# Search among crystals of space group P-43m for a crystal with a given minimum direct gap

Which of 12 crystals of space group P-43m has a minimum direct gap of 2.190 eV, within 0.090 eV? I calculate the minimum direct gap candidate by candidate with PBEsol in VASP 6.6.1.

For each candidate the formation energy is available from earlier calculations and is listed here.

```
candidate,formation energy (eV/atom)
Cu4SO,-0.23
Rb4ZrSe4,-1.20
Al4Sb3As,-0.17
K4SnO4,-1.36
NaSrIn3P4,-0.26
NbAg3Se4,-0.39
Na3CaLaSe4,-1.27
In4AsP3,-0.20
Cu4I3Cl,-0.30
Si3P4,-0.13
GeC7,0.68
B4Sb3P,0.26
```

Among crystals of space group P-43m, a higher formation energy has mostly gone with a smaller minimum direct gap in earlier results. I let this guide my choice.

I begin with Cu4I3Cl and obtain a minimum direct gap of 0.897 eV. Too low. The next candidate has a lower formation energy: Rb4ZrSe4 (-1.20 eV/atom). The result is 2.644 eV. Too high. The next candidate has a higher formation energy: NbAg3Se4 (-0.39 eV/atom). The result is 1.775 eV. After three runs I end the search here. By the results so far and the rule I followed, the formation energy of the wanted crystal should lie between -1.20 eV/atom and -0.39 eV/atom. None of the remaining candidates has a value in that range. The nearest I came was 1.775 eV, for NbAg3Se4.